Finding the strain along [0001] under uniaxial stress at which Mg2ZnO3 (P-3m1) reaches the wanted density

The question was what strain along [0001] under uniaxial stress brings the density of Mg2ZnO3 (P-3m1) to 4.743 g/cm³, give or take 0.004 g/cm³. I searched for the answer with PBEsol in the unnamed plane-wave code. I can't choose the setting freely. The runs can be done at -1.6, -0.8, 0, +0.8 and +1.6 % and at no other values.

The first calculation was at 0 %. It came out at 4.733 g/cm³. The last result was too low, and since stretching a crystal usually lowers its density, -1.6 % was the sensible next setting. That run gave 4.777 g/cm³. With -1.6 % and 0 % on either side of the target, the next run was at -0.8 %. It gave 4.755 g/cm³. I could not find a setting within the tolerance. The target, 4.743 g/cm³, lies between what I got for -0.8 % and for 0 %, which are next to each other in the list. 0 % is closer, with 4.733 g/cm³, and linear interpolation suggests the target would be reached near -0.36 %.